Here we search 10 crystals of four elements for an effective electron mass of 0.491 mₑ, to within 0.010 mₑ. Each candidate is calculated in turn with RPBE+D3, using VASP 6.6.1. For the record, PBEsol was used to relax the crystal structures before these values were calculated.

Earlier calculations already give the band gap of each candidate:

| candidate | structure | band gap (eV) |
|---|---|---|
| Mg2SiGeN4 | Pc | 3.53 |
| Al2Ga4SbP5 | Pm | 0.67 |
| Sr4Ca4GeSn3 | Pm | 0.32 |
| Cs6CuAuO2 | P-6m2 | 1.66 |
| Sr4Ca4Ge3Sn | Pm | 0.41 |
| Na2Zn2SeC | P4mm | 0.66 |
| MgZnSn2O6 | R3 | 2.12 |
| AlInCu2O4 | R-3m | 0.81 |
| Sr2Ca2GeSn | Pmn2_1 | 0.36 |
| Al2Ga4SbAs5 | Pm | 0.32 |

In earlier results for crystals of four elements, a larger effective electron mass mostly came with a larger band gap, so the band gap serves as a guide.

The search opens with Sr2Ca2GeSn, and the result is 0.211 mₑ.

Since the value falls short, we turn to Cs6CuAuO2, with a larger band gap of 1.66 eV. The result is 0.496 mₑ.

That matches 0.491 mₑ closely enough, so this crystal is the one.